We have 10 crystals of space group Pm and want one with a minimum optical phonon frequency of 42.8 cm⁻¹, give or take 3.0 cm⁻¹. The minimum optical phonon frequency is obtained from PET-OMat-S calculations in UPET 0.3.1, for one candidate after another. From earlier calculations, the candidates have these values of bulk modulus:

| candidate | bulk modulus (GPa) |
|---|---|
| NiCu5Sn2 | 116.01 |
| IrRu3Si4 | 219.23 |
| Al4NiPtIr2 | 180.12 |
| Al3As3N8 | 122.44 |
| Si7Ge8Sn | 67.87 |
| Zr3HfSi4 | 140.72 |
| YAlGa2N4 | 144.85 |
| Al2GaInSb4 | 43.52 |
| Ti2V2PdSi3 | 152.13 |
| Hf3Ti4TaSi8 | 153.24 |

We choose with a rule drawn from earlier results for crystals of space group Pm: a higher bulk modulus mostly means a higher minimum optical phonon frequency. For the first candidate, YAlGa2N4, the calculation gives 118.5 cm⁻¹. The value exceeds the target, so we turn to a crystal with a lower bulk modulus. For Al2GaInSb4, at 43.52 GPa, the result is 32.6 cm⁻¹. Fitting a straight line to the last two results gives a bulk modulus of about 55.55 GPa for the target. The best match left is Si7Ge8Sn, with 67.87 GPa, and it gives 42.6 cm⁻¹. This result is within the tolerance of the target value, so the search stops, having needed three runs.